## Finding the strain along [001] under uniaxial stress at which BaTiO3 (P4mm) attains a target minimum direct gap

Calculations with CP2K at the PBE level were used to find the strain along [001] under uniaxial stress for which the minimum direct gap of BaTiO3 (P4mm) lies within 0.006 eV of 2.275 eV. Only a fixed set of settings could be run, namely -1.2, 0, +1.2 and +2.4 %.

At 0 %, the first calculation yielded 2.325 eV. The result lay above the target, and with only one run the direction was unclear. A run at −1.2 % gave 2.278 eV. This is within the tolerance, so the search ended there after two runs.